## Dependence of the in-plane stress of MgGa2O4 (spinel) on the biaxial strain in the (001) plane

The aim is to find the biaxial strain in the (001) plane at which the in-plane stress of MgGa2O4 (spinel) reaches -0.900 GPa, within 0.200 GPa. Calculations with GFN1-xTB in tblite 0.8.0 are used to answer this. Calculations are available only at the settings -2, -1, +1 and +2 %.

The initial run is made at +2 % and gives 1.543 GPa. At this stage the value was too high. It is known that more stretching needs more tensile stress. The search therefore turned to -1 %, and the result was -0.934 GPa. The target is met at -1 %, where the calculation gives -0.934 GPa. This took two runs. If the results are interpolated, the setting that gives exactly -0.900 GPa is about -0.96 %.